Locating a specified maximum atomic spin moment among crystals of space group Fm-3m that contain chlorine

Which of 9 crystals of space group Fm-3m that contain chlorine has a maximum atomic spin moment of 0.51 μB within 0.10 μB? Candidates are calculated one at a time with PBE in VASP 6.6.1.

Known mean nearest-neighbour distances of the candidates, from earlier calculations, are as follows.

| candidate | mean nearest-neighbour distance (Å) |
|---|---|
| Li6MnCl8 | 2.56 |
| Li6CuCl8 | 2.52 |
| Cs2ReCl6 | 2.69 |
| Li6NiCl8 | 2.50 |
| Li6CoCl8 | 2.51 |
| K2ReCl6 | 2.64 |
| Na6MnCl8 | 2.71 |
| Cs2MoCl6 | 2.70 |
| K6MnCl8 | 2.89 |

Guide for crystals of space group Fm-3m that contain chlorine: a larger mean nearest-neighbour distance mostly means a larger maximum atomic spin moment, according to earlier results. Candidate 1: Cs2ReCl6. Result: 2.34 μB. To bring the value down, a crystal with a smaller mean nearest-neighbour distance is taken: Li6CuCl8, at 2.52 Å. Its result is 0.53 μB. This crystal is the one sought. The search is complete.